Using PBEsol in FLEUR MaX-R8.1, we look for a crystal with a band gap of 2.48 eV, within 0.07 eV, among 11 crystals that contain rubidium. The candidates are calculated one by one. The atomic positions and cell shapes were relaxed with r2SCAN first.

For every candidate, the mean atomic mass is known in advance. Here are the values:

\begin{tabular}{lrr}
\hline
candidate & structure & mean atomic mass (u) \\
\hline
RbICl2 & R-3m & 71 \\
Rb2CaH4 & I4/mmm & 31 \\
Rb2SnBr6 & Fm-3m & 85 \\
Rb2TeCl6 & Fm-3m & 57 \\
Rb2AgSbBr6 & Fm-3m & 88 \\
Rb2Mg2SbP & P4mm & 62 \\
Rb2SnCl6 & Fm-3m & 56 \\
RbPbBr3 & cubic perovskite & 106 \\
Rb2AgI3 & P-3m1 & 110 \\
Rb3NaH4 & Pmmm & 35 \\
Rb2CuPbBr6 & Fm-3m & 92 \\
\hline
\end{tabular}

Earlier results for crystals that contain rubidium show that those with a higher mean atomic mass mostly have a smaller band gap. We use this to guide the choice.

1. We start with Rb2AgSbBr6. Its band gap is 0.70 eV.
2. Since we are below the target, we move to a lower mean atomic mass and try Rb2CaH4, with a mean atomic mass of 31 u. This gives 3.12 eV.
3. That is too high, so the next candidate should have a higher mean atomic mass: Rb2SnCl6, with 56 u. It gives 2.47 eV.

That is close enough to the target of 2.48 eV, so the search ends with this crystal after three runs.